Setting the lattice parameter a of Y3AlO6 (R3) through the share of Y replaced by In

The question is at which share of Y replaced by In the lattice parameter a of Y3AlO6 (R3) reaches 5.334 Å, within 0.010 Å. I answer it with r2SCAN calculations in VASP 6.6.1. Keep in mind that the setup allows 0, 33.3, 66.7 and 100 % and nothing else.

The first run, at 33.3 %, gives 5.480 Å. The value lies above the target. To find the direction, I add a run at 0 %, which gives 5.540 Å. That step takes me further from the target. I go the other way to 66.7 % and get 5.387 Å. Drawing a straight line through the last two results, I expect the target near 90 %. I run the nearest available setting, 100 %, and get 5.334 Å. That is within the tolerance, and the search stops here.